Calculations with PBEsol in SIESTA 5.4.2 determine which biaxial strain in the (001) plane brings the volume per atom of HfTiO4 (Cmmm) to 11.25 Å³, within 0.02 Å³. Runs are possible only at the following settings: -1.6, -0.8, 0, +0.8 and +1.6 %.

Starting point: 0 %, with a result of 11.37 Å³. With the result too high, the search turns to the side indicated by physics: stretching a crystal usually gives it more volume. Accordingly, -0.8 % is run next and returns 11.25 Å³. The value is within the tolerance. The search ends.